Finding a given Young's modulus among crystals that contain nitrogen

The Young's modulus of 15 crystals that contain nitrogen is calculated one by one with PET-OMAD-S (UPET 0.3.1) until one reaches 355.21 GPa within 10.00 GPa.

Candidates with their formation energy, as calculated before:

```
candidate     structure  formation energy (eV/atom)
Hf4CN2             Cmme                     -1.4454
InB5As3N3            Cm                     -0.1865
TaWMo3N5           P3m1                     -0.6525
ZrHf2TaN4          R-3m                     -1.7458
TaWCN              P31m                     -0.6849
YAl6GaN8             Pm                     -1.3016
Ti7NbN8            C2/m                     -1.8670
Sc6AlInN8         P-42m                     -1.4529
Hf3Ti2NbN6         C2/m                     -1.8087
Y2Sc3InN6            Cm                     -1.5951
Ga8SbP5N2           R3m                     -0.2009
NbZn2BiN4            Pm                     -0.1244
Y2Sc6AlInN10         P1                     -1.6786
YScN2                C2                     -1.9340
Y6ScGaN8           P2/m                     -1.6330
```

The choice of candidates relies on earlier results for crystals that contain nitrogen, in which a higher formation energy has mostly come with a lower Young's modulus.

Run 1, Y2Sc3InN6: Young's modulus 286.44 GPa. To bring the result up, Ti7NbN8 is calculated next, with a lower formation energy of -1.8670 eV/atom. It gives 395.42 GPa. Estimate by straight line: formation energy ≈ -1.7667 eV/atom. Next ZrHf2TaN4 (-1.7458 eV/atom): 345.24 GPa. This crystal fits. No further candidates checked.